### Strain along [0001] under uniaxial stress needed for a target band gap in Cs3BrCl2 (P-6m2)

Goal: find the strain along [0001] under uniaxial stress at which Cs3BrCl2 (P-6m2) has a band gap of 4.49 eV, within 0.01 eV. We use PBEsol calculations in VASP 6.6.1. Values are available at -0.8, 0, +0.8 and +1.6 %. Other settings have no entries.

We start at +1.6 %. This gives 4.39 eV. At the end setting of the first run, the value was too low. So the search can only move one way. +0.8 % comes next, with a result of 4.42 eV. A linear estimate places the target at about −1.07 %. So the next run is at −0.8 %, which gives 4.49 eV. The result is within the tolerance, so no further run is needed.